Band gap search among crystals that contain lithium

Goal: a band gap of 1.529 eV, within 0.200 eV, among 10 crystals that contain lithium. Method PBE, program Quantum ESPRESSO 7.5, one crystal per run.

Mean nearest-neighbour distance for each candidate, from earlier calculations:

<table>
<tr><th>candidate</th><th>structure</th><th>mean nearest-neighbour distance (Å)</th></tr>
<tr><td>NaLi2C3N3O3</td><td>Cm</td><td>1.4580</td></tr>
<tr><td>Li2FeTe2</td><td>P-4m2</td><td>2.7297</td></tr>
<tr><td>LiMg6GaO8</td><td>P4/mmm</td><td>2.0433</td></tr>
<tr><td>Li4Te6CO</td><td>P-62m</td><td>2.3922</td></tr>
<tr><td>LiPbBO4</td><td>I-4</td><td>1.6452</td></tr>
<tr><td>Li2HgBi</td><td>F-43m</td><td>3.1123</td></tr>
<tr><td>LiPb</td><td>CsCl type</td><td>3.0969</td></tr>
<tr><td>LiInNi2F8</td><td>I422</td><td>2.0106</td></tr>
<tr><td>LiCNO</td><td>R3m</td><td>1.4446</td></tr>
<tr><td>KLi2AuO2</td><td>Ama2</td><td>2.0487</td></tr>
</table>

Earlier results for crystals that contain lithium show that a larger mean nearest-neighbour distance mostly goes with a smaller band gap. This guides the choice of candidates here. NaLi2C3N3O3 first. Result 4.675 eV. Above target, so larger mean nearest-neighbour distance next: Li4Te6CO, mean nearest-neighbour distance 2.3922 Å, gives 0.000 eV. From the last two results, linearly, target at mean nearest-neighbour distance ≈ 2.0867 Å. KLi2AuO2 comes closest with 2.0487 Å and gives 1.574 eV. Accepted as the crystal looked for. Total: three runs.